### The share of In replaced by Al at which In3AsP2 (Cm) attains a prescribed effective hole mass

For In3AsP2 (Cm), the share of In replaced by Al is to be found at which the effective hole mass equals 0.17 mₑ within 0.01 mₑ. To this end, a series of calculations is performed in CP2K 2026.2 with PBE. Runs were possible at 33.3, 50, 83.3 and 100 % only, and the discussion below is confined to these settings.

The first calculation, at 83.3 %, gives 0.35 mₑ. This value is above the target, and a single run does not reveal in which direction the setting should change. A second calculation is therefore made at 100 %, giving 0.38 mₑ. The previous step took the value further from the target. Reversing direction, a run at 50 % yields 0.23 mₑ. A straight line through the last two results reaches the target at about 30 %. The nearest available setting is 33.3 %, which gives 0.17 mₑ. This is sufficiently close to the target value of 0.17 mₑ, and the search ends here.